Which share of Si replaced by Ge gives Si (I4/mmm) a mean nearest-neighbour distance of 2.32 Å? We accept any result within 0.01 Å. To find out, we run LDA calculations in CP2K 2026.2. Keep in mind that only a few settings are available. They are 0, 37.5, 62.5, 87.5 and 100 %.

Let us start with 87.5 %. The result is 2.40 Å.

The target is lower than this. With only one run, the direction is unknown. So we also calculate at 37.5 %, which yields 2.35 Å.

A straight line through the two latest points crosses the target at roughly 7 %. So we go to 0 %, the nearest setting. This gives 2.32 Å.

This is within the tolerance. So the search stops here.